The target is a density of 4.381 g/cm³ for MgGeN2 (P3m1), with a tolerance of 0.008 g/cm³, and the setting to be varied is the biaxial strain in the (0001) plane. The calculations are done with PBEsol in VASP 6.6.1. The calculations are possible at the settings -0.8, 0, +0.8 and +1.6 % and at no others.

The first calculation, at 0 %, gives 4.333 g/cm³. So far the value is too low. Since stretching a crystal usually lowers its density, the next setting should lie on the side that corrects this, and -0.8 % was chosen. It gave 4.386 g/cm³. With this result the target of 4.381 g/cm³ is met within the tolerance, and the search ends. A closer estimate follows from interpolating between the runs, which gives about -0.725 % for exactly 4.381 g/cm³.